### The minimum direct gap of BeSnAs2 (I-42d) as a function of the thickness of a film with (110) faces

In this section I look for the thickness of a film with (110) faces that brings the minimum direct gap of BeSnAs2 (I-42d) to 0.990 eV, within 0.020 eV, with calculations done in VASP 6.6.1 at the r2SCAN level. Only the settings 4, 7.9, 11.9 and 15.8 Å were available for the runs.

Starting at 7.9 Å, the calculation returns 1.125 eV. This is too high, and one run alone does not show which way to go, so a second run was made at 4 Å, which gives 1.437 eV. The previous step went the wrong way, and so the next run at 11.9 Å, on the other side, gives 0.999 eV. Since this result lies within the tolerance, the search was complete after three runs.